Using VASP 6.6.1 with PBE, a series of runs for MnCrB8 (C2/m) was made to locate the strain along [100] under uniaxial stress that gives a mean nearest-neighbour distance of 1.800 Å to within 0.001 Å. At -1.2, 0, +1.2 and +2.4 %, and at no other setting, runs could be performed.

The search begins at 0 %, where the result is 1.792 Å. Given that stretching a crystal usually moves its atoms apart, and that the value so far is too low, the next setting is +1.2 %. It gives 1.796 Å. From a straight line through the two most recent results, the target should be met at roughly +2.4 %. At +2.4 %, the nearest available setting, the result is 1.800 Å. The result meets the target of 1.800 Å within the tolerance, which ends the search.